**Fermi velocity of AlNi2W (Heusler) as a function of pressure: locating a target value**

For AlNi2W (Heusler), the pressure is sought at which the Fermi velocity equals 3.87 ×10⁵ m/s within 0.01 ×10⁵ m/s. The search uses PBE as implemented in GPAW. It should be borne in mind that the workflow permits runs at 0, 4, 8, 12 and 16 GPa alone.

A first calculation at 8 GPa returns 3.94 ×10⁵ m/s. That is too high, but which way to go is not yet known from one run. A trial at 4 GPa gives 3.87 ×10⁵ m/s. This is within tolerance of the target, so the search ends here.